## Looking for a target ionisation energy among films that contain aluminium

Here's the question. We have 9 films that contain aluminium. Which one has an ionisation energy of 5.04 eV, within 0.07 eV? We calculate the ionisation energy with vdW-DF in SIESTA, one candidate at a time. Structures first, then these numbers. The structures were relaxed with PBEsol.

We already know the band gap of each candidate from earlier calculations. Here they are.

```
candidate        crystal structure                   film  band gap (eV)
AlGa3SbAs3(010)                 Cm                  4.1 Å          1.634
AlGaPN(11-20)                    –  8 Å, N at the surface          0.218
AlGaSe3(010)                    Cm                  3.8 Å          1.006
AlInO3(11-20)                  R3c                  7.7 Å          1.872
Al3GaS6(010)                    Cm                  5.4 Å          1.803
GaAlN2(11-20)                 P3m1                  6.3 Å          2.372
AlGaO3(11-20)                  R3c                  4.9 Å          2.074
MgAlGaO4(11-20)                R3m                  7.9 Å          2.583
Al2CdSnSb4(010)                 Cm                  4.5 Å          1.000
```

In films that contain aluminium, earlier results link the two. A larger band gap mostly means a higher ionisation energy. We let that steer the choice. Let's begin with AlGaO3(11-20). We get 6.91 eV. Too high. So next we want a smaller band gap. That's AlGaPN(11-20), at 0.218 eV. It gives 4.96 eV. Below target. Next is Al2CdSnSb4(010), whose band gap is larger, at 1.000 eV. We get 4.86 eV. The result for Al2CdSnSb4(010) moved away from the target. That goes against the rule of thumb. So the band gap isn't all that counts. We keep going. To bring the value up, the next candidate has a larger band gap: AlGaSe3(010) (1.006 eV). The result is 5.02 eV. Good. This is the crystal we wanted.